# Finding the pressure that gives Mg3H4Se5 (P-3m1) the wanted band gap

We look for the pressure at which Mg3H4Se5 (P-3m1) has a band gap of 3.53 eV, within 0.02 eV, and run HSE06 calculations in VASP to find it. A relaxation with PBE+D3(BJ) provides the crystal structures for these calculations. Only 0, 2, 4 and 6 GPa are available as settings for the runs.

We start at 6 GPa and get 3.13 eV. Our first run sits at an extreme setting, and its value comes out too low. Only settings on one side remain, so we try 4 GPa next, which gives 3.24 eV. A straight line through the last two runs reaches the target at about -1.3 GPa. The nearest available setting is 0 GPa, which gives 3.52 eV. That is close enough to the target of 3.53 eV, and the search ends.